### Which of the crystals of space group P3m1 that contain bismuth has the lattice parameter a I am after

I want to find which of 9 crystals of space group P3m1 that contain bismuth has a lattice parameter a of 4.59 Å, within 0.03 Å. I calculate the lattice parameter a for one candidate at a time with MACE-MPA-0 in MACE.

The table below gives the mean atomic mass of each candidate, which I already had.

| candidate | mean atomic mass (u) |
|---|---|
| NiAuSnBi | 145.84 |
| Al8Bi3Sb3P2 | 79.38 |
| ScBiO3 | 60.39 |
| GaInBiP | 106.12 |
| FeMoBiP | 97.94 |
| CuPdSnBi | 124.41 |
| AlBiAsP | 85.46 |
| YGaBi2 | 144.15 |
| TiMnBiAs | 96.68 |

Among crystals of space group P3m1 that contain bismuth, a higher mean atomic mass has mostly gone with a larger lattice parameter a in earlier results, so I let that guide the choice.

1. The first candidate is GaInBiP, and its lattice parameter a comes out as 4.32 Å.
2. The result is below the target, so I picked CuPdSnBi, with a higher mean atomic mass of 124.41 u. Result: 4.30 Å.
3. With CuPdSnBi the result got further from the target, so the mean atomic mass alone does not decide it. To bring the value up I chose YGaBi2, whose mean atomic mass of 144.15 u is higher. Its result is 4.61 Å.

This is within tolerance, so the search ends here after three runs.